At which strain along [0001] under uniaxial stress does the mean nearest-neighbour distance of NbN (WC type) come to 2.2114 Å, within 0.0010 Å? Calculations with PBEsol, carried out in GPAW, are used to answer this. A run may be performed at each of the settings -1, 0, +1 and +2 %, but at no other setting.

The search begins at -1 %, where the result is 2.2051 Å.

The current value is too low. It is known that stretching a crystal usually moves its atoms apart, so the search continues with +1 %, which yields 2.2188 Å.

A linear estimate from the last two results places the target at about -0.1 %. The closest setting available, 0 %, gives 2.2119 Å.

This result is acceptable within the tolerance, which ends the search.